Crystals that contain iron: looking for a chosen mean nearest-neighbour distance

Here the task is to find, among 13 crystals that contain iron, a crystal whose mean nearest-neighbour distance is 2.475 Å, with a tolerance of 0.020 Å. Each candidate is calculated separately with PBEsol, running GPAW.

I already know the mean atomic mass of all candidates. Here it is:

```
candidate     structure  mean atomic mass (u)
Ti2VFe3           P-3m1                 52.37
LiTiFePt          F-43m                 76.43
NbZn2Fe          P4/mmm                 69.88
VFeBi      half-Heusler                105.26
Fe2CoPt            Cmcm                 91.43
Mg3FeF8            Cmmm                 23.40
FePd2Rh         Heusler                 92.90
FeAg2SnS4         I-42m                 64.82
AlFe2Rh          P4/mmm                 60.40
SrFe2As2         I4/mmm                 69.83
FeCoB              Fmmm                 41.86
AlFe3C            Pm-3m                 41.31
CaLa2FeO6           R-3                 46.97
```

I rely on a pattern seen earlier for crystals that contain iron: those with a higher mean atomic mass mostly show a larger mean nearest-neighbour distance. For LiTiFePt, the first candidate, I find 2.558 Å. Since the value lies above the target, I choose a crystal with a lower mean atomic mass. This is SrFe2As2 (69.83 u), which gives 2.483 Å. The result lies within the tolerance of the target, which makes this the crystal I wanted.